The task: find the strain along [010] under uniaxial stress at which GeSn (Imm2) has a mean nearest-neighbour distance of 2.6054 Å, within 0.0009 Å. We calculate with PBEsol in GPAW. We treat the settings as a discrete list: -2, -1, 0, +1 and +2 %. A run at any value outside this list is not possible.

The first run, at -2 %, gives 2.5987 Å. The value so far is too low. Since stretching a crystal usually moves its atoms apart, we move to -1 %, which gives 2.6036 Å. The last step goes the right way but not far enough, so we move on to 0 %. It gives 2.6082 Å. We find no setting within the tolerance. The results for -1 % and 0 % enclose the target, 2.6054 Å, and -1 % lies closest at 2.6036 Å. Drawing a straight line between the two, we estimate the target at about -0.6 %.